Calculations with UPET at the PET-OMat-S level are applied to 13 crystals of space group Imm2 that contain tungsten, one at a time, to find a crystal whose mean nearest-neighbour distance is 2.53 Å within 0.02 Å. Listed below is the known mean atomic mass of each candidate crystal.

```
candidate  mean atomic mass (u)
HfTa2W2C5                  96.8
In2WB2                     87.0
HfTiWN3                    75.4
TiWAs2                     95.4
TiW3N2                    104.6
ZrTa2W2C5                  88.1
TiTa2W2C5                  83.8
NbW3C4                     86.6
Ta2Nb2WC5                  79.2
WMoN2                      77.0
VWN2                       65.7
CrWN2                      66.0
V3Ir4W                    138.2
```

For crystals of space group Imm2 that contain tungsten, earlier results show that the mean atomic mass and the mean nearest-neighbour distance mostly rise together, with a higher mean atomic mass usually coinciding with a larger mean nearest-neighbour distance, and the search made use of this. The search starts with NbW3C4, for which the calculation gives 2.20 Å. The value lies below the target, which points to a candidate whose mean atomic mass is higher. For V3Ir4W, with 138.2 u, the result is 2.53 Å. This value matches the target of 2.53 Å within the tolerance, so this crystal is the one sought.